At which strain along [100] under uniaxial stress does the uniaxial stress of Cu2SiS3 (Cmc2_1) reach -1.862 GPa, within 0.200 GPa? This is answered here by calculations with HSE06 in the unnamed code. The data set covers the settings -2, -1, +1 and +2 % and no others.

At +2 %, the starting point, the result is 1.885 GPa.

The value so far is too high. Since more stretching needs more tensile stress, the next setting to try is +1 %, which gives 0.942 GPa.

Drawing a straight line through the last two points gives about -2.0 % for the target. The nearest setting we can use is -2 %. It gives -1.954 GPa.

This meets the target within the tolerance, and the search stops after three runs.